GaSb3As4 (P3m1): finding the pressure that gives the wanted volume per atom

At what pressure does the volume per atom of GaSb3As4 (P3m1) come to 28.6 Å³ within 0.1 Å³? I determined this with PET-MAD-S 1.6 calculations in UPET. The available runs cover 0, 1, 2 and 3 GPa and nothing in between.

I start at 0 GPa and get 29.4 Å³. At this point the value was too high, and it is known that pressure lowers the volume per atom. Following that, I tried 1 GPa, which gave 28.6 Å³. That is within the tolerance, so I ended the search here after two runs.